Worked example: the share of Pb replaced by Ca at which PbI2 (CdI2 type) reaches a given density

At what share of Pb replaced by Ca does the density of PbI2 (CdI2 type) reach 4.6 g/cm³, to within 0.1 g/cm³? We answer this with calculations using PBE+D3(BJ) in the unnamed code. Runs are available at 0, 25, 50, 75 and 100 % only, so the answer must be sought among these settings.

The opening run is made at 25 %, and it returns 5.6 g/cm³. We are above the target, but with only one point we cannot say which way to move. A run at 0 % gives 6.1 g/cm³. A linear estimate from the last two runs puts the target at roughly 75 %. The nearest setting we can use is 75 %, and there the result is 4.6 g/cm³. That result is close enough to the target of 4.6 g/cm³, and the search ends after three runs.